**Locating a chosen maximum zone-centre phonon frequency without LO shift within crystals of the WC type**

The aim of this search is a maximum zone-centre phonon frequency without LO shift of 353.3 cm⁻¹ within 10.0 cm⁻¹ among 13 crystals of the WC type. The maximum zone-centre phonon frequency without LO shift of each candidate was calculated individually with PBE in GPAW 26.7.0. The table below gives the volume per atom of every candidate, taken from earlier calculations.

<table>
<tr><th>candidate</th><th>volume per atom (Å³)</th></tr>
<tr><td>LiMg</td><td>21.256</td></tr>
<tr><td>WGe</td><td>16.119</td></tr>
<tr><td>CoCu</td><td>11.559</td></tr>
<tr><td>ZrHf</td><td>22.937</td></tr>
<tr><td>LiPt</td><td>14.059</td></tr>
<tr><td>IrRu</td><td>14.082</td></tr>
<tr><td>TaAl</td><td>17.292</td></tr>
<tr><td>NbN</td><td>10.867</td></tr>
<tr><td>TiCu</td><td>14.552</td></tr>
<tr><td>MoN</td><td>10.148</td></tr>
<tr><td>TaN</td><td>10.931</td></tr>
<tr><td>YTe</td><td>29.429</td></tr>
<tr><td>TaP</td><td>15.967</td></tr>
</table>

To choose among the candidates, I relied on earlier results for crystals of the WC type: in these, the maximum zone-centre phonon frequency without LO shift is mostly lower where the volume per atom is larger.

The maximum zone-centre phonon frequency without LO shift of MoN, the first candidate, is 490.9 cm⁻¹.

Since the result exceeds the target, the next candidate has a larger volume per atom. I took TaP (15.967 Å³) and obtained 359.3 cm⁻¹.

This crystal is therefore the one I was looking for.